Finding the biaxial strain in the (0001) plane that gives SiGe (wurtzite) the wanted minimum direct gap

The question is at which biaxial strain in the (0001) plane the minimum direct gap of SiGe (wurtzite) reaches 1.29 eV, within 0.03 eV. I answer it with G0W0@PBE calculations in ABINIT. The crystal structures were relaxed beforehand with PBEsol. Only the following settings can be run: -2.4, -1.6, -0.8 and 0 %.

At -1.6 % the result is 1.22 eV. This is below the target, but one run alone does not show the trend. The second run, at -0.8 %, gives 1.06 eV.

Wrong direction. The next run is at -2.4 %, on the other side, with 1.38 eV. Conclusion: no available setting gives 1.29 eV within tolerance. The results for -2.4 % and -1.6 %, which sit next to each other, fall on either side of it. -1.6 % comes closest with 1.22 eV. Interpolating linearly between the two, I expect the target at about -1.95 %.